For Al5Ga3Te4Se4 (single layer), the biaxial strain in its plane is sought at which the minimum direct gap equals 1.03 eV to within 0.02 eV. The runs use PBEsol in VASP 6.6.1. Calculations can be done at -1.6, -0.8, 0, +0.8 and +1.6 % and at no other setting.

Starting at -0.8 %, the result is 1.12 eV.

The result exceeds the target, and a single run gives no direction. A second run at +0.8 % yields 1.27 eV.

The last two runs, joined by a straight line, point to about -1.76 %. At -1.6 %, the nearest setting available, the result is 1.03 eV.

This is within the tolerance, and the search ends.